**Finding the biaxial strain in the (010) plane that gives Si2GeO6 (C222) a target density**

The question is at which biaxial strain in the (010) plane the density of Si2GeO6 (C222) reaches 2.88 g/cm³, within 0.01 g/cm³. I approached it with PET-MAD-S 1.6 calculations in UPET. Runs are possible at -2, -1, 0, +1 and +2 % and at no other settings.

At +1 %, the calculation gives 2.83 g/cm³. Because stretching a crystal usually lowers its density, and the current value is too low, the appropriate next step is 0 %. The run there gives 2.86 g/cm³. A straight line through the last two runs reaches the target at about −0.7 %. The nearest available setting is −1 %, which gave 2.88 g/cm³. That is close enough to the target of 2.88 g/cm³, and the search concludes after three runs.